Choice of biaxial strain in the (0001) plane for a set mean nearest-neighbour distance of Zn6Te3SeS2 (P31m)

This entry seeks the biaxial strain in the (0001) plane at which Zn6Te3SeS2 (P31m) has a mean nearest-neighbour distance of 2.444 Å. A deviation of 0.001 Å is accepted. The runs use Stillinger-Weber in LAMMPS 22 Jul 2025. Each run must use one of the settings -1.6, -0.8, 0, +0.8 and +1.6 %.

A first calculation at 0 % yields 2.453 Å. It is known that stretching a crystal usually moves its atoms apart. The value reached so far is too high. The next run therefore uses −1.6 %. Its result is 2.443 Å.

This value counts as a match for the target of 2.444 Å. The search ends here. Interpolation between the runs puts exactly 2.444 Å at about −1.440 %.